### Looking through crystals that contain iron for the required volume per atom

The question is which of 12 crystals that contain iron has a volume per atom of 13.79 Å³, within 0.50 Å³. I answer it by calculating the candidates one after another with PBE in VASP. The mean atomic mass of each candidate is already known and is listed below.

```
candidate          structure  mean atomic mass (u)
Zr6Fe8Cu15             Fm-3m                  67.1
Cs2Fe5Sb4               Cmcm                  93.8
LaFeO3                  Pnma                  48.6
CaLaFe2O6              Fm-3m                  38.7
CaHoFe4Ge4            P4/mmm                  71.9
Li2Nd3Fe6              Im-3m                  71.1
Tb3CdFe2               Fd-3m                 116.8
Sm9FeMo4            P6_3/mmc                 128.1
ScFeAu2O4               C2/m                  69.8
YFeTe3      cubic perovskite                 105.5
LaFe9P5             P6_3/mmc                  53.1
MnFe2Co2                C2/m                  56.9
```

I used a trend from earlier results for crystals that contain iron. Those with a higher mean atomic mass mostly also have a larger volume per atom. First I calculated LaFeO3, and the volume per atom is 11.86 Å³. The value is below the target. I therefore chose MnFe2Co2, with its higher mean atomic mass of 56.9 u, and got 11.67 Å³. For MnFe2Co2 the value moved the wrong way, contrary to what the rule of thumb suggests. So the mean atomic mass does not decide everything, and I carry on. Since the result is too low, I moved to Zr6Fe8Cu15, whose mean atomic mass is higher at 67.1 u. The result is 14.14 Å³. I therefore ended the search here, since this is the crystal I set out to find.